Which thickness of a film with (110) faces gives InN (zinc blende) a minimum direct gap of 0.38 eV, within 0.02 eV? Runs with r2SCAN in VASP settle this. Restrict the search to 5.4, 8.9, 12.5 and 16.1 Å, since these are the only settings at which runs can be carried out.

At 5.4 Å the result is 0.88 eV. The first run, at the outermost setting, gave a value that is too high. With that, the search can only move in one direction. Next comes 12.5 Å, with a result of 0.48 eV.

The step was in the correct direction yet fell short, so we move further, to 16.1 Å, and obtain 0.39 eV. That is close enough to the target, so we stop here.